# Finding a target electron affinity among films that contain arsenic

Goal: among 12 films that contain arsenic, find one with an electron affinity of 4.308 eV within 0.030 eV. Each candidate is calculated in turn with r2SCAN using VASP. Before the calculations, each structure was relaxed with PBE. Listed below is the band gap for each candidate, taken from earlier calculations.

```
candidate,crystal structure,film,band gap (eV)
Mg2AsI(11-20),R3m,11.2 Å,1.65
AlInAsP(11-20),R3m,10.3 Å,1.20
In3SbAsP(100),Imm2,11.1 Å,0.70
AlIn2As2P(010),Cm,8.4 Å,1.61
Al6SbAs4P(010),Cm,18.4 Å,1.13
CdSiAs2(110),I-42d,8.5 Å,1.01
Al5As2P3(11-20),R3m,7.9 Å,1.60
Al2InSb2As(11-20),P3m1,6.6 Å,0.44
Ga3As2N(100),Imm2,5.7 Å,1.01
Al3AsP2(010),Imm2,17.8 Å,1.32
Ga5As3P2(11-20),R3m,4.0 Å,1.97
Al6Ga4Sb5As5(100),–,"8 Å, Sb at the surface",0.84
```

Among films that contain arsenic, earlier results show that a larger band gap mostly goes with a smaller electron affinity, and the choice follows this. Starting with Al2InSb2As(11-20) gives 4.721 eV. That is too high, so a crystal with a larger band gap is next: Ga3As2N(100), whose band gap is 1.01 eV. It gives 4.381 eV. Drawing a straight line through the last two points suggests a band gap of roughly 1.13 eV, so Al6SbAs4P(010) (1.13 eV) is next. It gives 4.324 eV. Al6SbAs4P(010) meets the target of 4.308 eV with 4.324 eV, after three runs.